Problem: at which share of Si replaced by Na does the lattice parameter c of SiO2 (rutile) reach 2.76 Å, within 0.01 Å? I answer this with r2SCAN calculations in VASP 6.6.1. I can only carry out calculations at 0, 6.25, 12.5 and 25 % and at no other setting.

Starting at 25 %, I get 2.81 Å.

Starting from the extreme setting gave a value that is too high, so I move inward to 6.25 %. The result is 2.70 Å.

I draw a straight line through the last two results. It meets the target near 16.5 %, so I run at 12.5 %, the closest setting, and get 2.76 Å.

With this I have met the target of 2.76 Å after three runs.